## Setting the band gap of Al2SbAs (P-4m2) through control of biaxial strain in the (001) plane

Calculations with PBE in PySCF serve to establish the biaxial strain in the (001) plane at which Al2SbAs (P-4m2) attains a band gap of 0.772 eV, within 0.003 eV. The available runs are restricted to the settings -2, -1, 0, +1 and +2 %.

The search starts at 0 %, where the result is 0.778 eV. The value is too high, but one run alone does not indicate the direction of change, so a second run follows at +2 %, giving 0.690 eV. Since the results at 0 % and +2 % bracket the target, +1 %, which lies between them, is chosen next. It yields 0.770 eV. With this result the target of 0.772 eV is met within the tolerance, and the search ends.